This search determines the biaxial strain in the (0001) plane that brings the minimum direct gap of W2SeS3 (P3m1) to 1.396 eV, within 0.020 eV. Calculations use PBE and are performed in CP2K 2026.2. Atomic positions and cell parameters were taken from a preceding PBE+D3(BJ) relaxation. Runs are available only at the following settings: -1, -0.5, 0, +0.5 and +1 %.

The initial calculation at 0 % yields 1.464 eV.
This is above the target. One run does not show in which direction to move, so a second run is made at +0.5 %. It gives 1.390 eV.
The search is terminated: the tolerance is satisfied after two runs.